### Rb2Pd3Se4 (Fddd): finding the biaxial strain in the (001) plane that gives the wanted strain normal to the plane

I wanted the biaxial strain in the (001) plane at which Rb2Pd3Se4 (Fddd) has a strain normal to the plane of −1.510 %, to within 0.200 %. To find it, I ran PBEsol in VASP 6.6.1. The only settings available for runs are -1.5, -0.75, +0.75 and +1.5 %.

First run: +0.75 %, result −0.744 %.

The result so far is too high. Since a crystal that is stretched in a plane usually gets thinner across it, I moved to +1.5 %, which gives −1.490 %.

That is within the tolerance, so the search ends here.